The target is a minimum direct gap of 2.89 eV with a tolerance of 0.10 eV, among 13 crystals that contain gallium. Calculations use LDA in VASP, one candidate at a time. The geometries come from a prior relaxation with PBEsol. The table lists the known mean atomic mass of every candidate.

```
candidate	mean atomic mass (u)
GaAlN2 (P3m1)	31
AlGa3In2N6 (P31m)	46
LiGaS2 (Pna2_1)	35
Ga3In2N5 (R3m)	51
GaInN2 (P3m1)	53
GaInO3 (R3)	47
ScGaO3 (R3)	33
Ga4InP5 (R3m)	55
CsGaSe3 (P2_1/c)	88
La2AlGaO6 (I4/m)	47
AlGaO3 (R-3)	29
GaAlAs2 (R3m)	62
RbGaO2 (Fd-3m)	47
```

In earlier results on crystals that contain gallium, the minimum direct gap was mostly smaller for those with a higher mean atomic mass. This trend guides the choice. CsGaSe3 is calculated first and gives 1.59 eV. The last result is below the target, so GaAlAs2 follows, whose mean atomic mass of 62 u is lower. It yields 0.68 eV. Contrary to what its mean atomic mass suggests, the value for GaAlAs2 moved away from the target. Factors other than the mean atomic mass matter, and the search goes on. To raise the value, the next choice has a lower mean atomic mass: ScGaO3, with 33 u, giving 4.00 eV. By a linear estimate, the target corresponds to a mean atomic mass of about 43 u. The next candidate is AlGa3In2N6, nearest at 46 u, which gives 1.28 eV. Drawing a straight line through the last two points gives a mean atomic mass of about 38 u for the target. LiGaS2, with 35 u, is the nearest remaining candidate and gives 2.82 eV. This crystal is the match, and the search concludes.